Which of 12 crystals of four elements has a band gap of 1.1 eV, to within 0.1 eV? We calculate the band gap one candidate at a time with HSE06@PBE in GPAW. Before these calculations, all structures had been relaxed with rVV10.

We already know the mean atomic mass of all candidates. It is listed here.

| candidate | mean atomic mass (u) |
|---|---|
| HfZnGe2O5 (P3m1) | 52.12 |
| Ga4TeSeS2 (P3m1) | 68.70 |
| ZnPbTeSe (R3m) | 119.79 |
| Pb4NClF4 (Cm) | 95.42 |
| SiPbTeC (R3m) | 93.72 |
| SnPbSeS (Pm) | 109.24 |
| SnPbTeSe (R3m) | 133.12 |
| GaAsP2Se6 (R3) | 68.04 |
| Sr2NbBiO6 (Pmm2) | 57.31 |
| ZnGeSn2O4 (Pm) | 54.93 |
| Ga2B2AsN3 (Pmm2) | 34.75 |
| Ge4Sn4Te9S3 (P1) | 100.50 |

The choice is guided by a trend seen in earlier results for crystals of four elements: a higher mean atomic mass mostly means a smaller band gap.

The search begins with Ga4TeSeS2. Its calculated band gap is 0.9 eV. That falls short. A crystal with a lower mean atomic mass is next, namely Sr2NbBiO6 at 57.31 u, giving 2.8 eV. From the last two results, a linear estimate suggests a mean atomic mass of about 67.50 u. We take GaAsP2Se6, the nearest remaining crystal at 68.04 u, and get 1.1 eV. This crystal is the one we were looking for.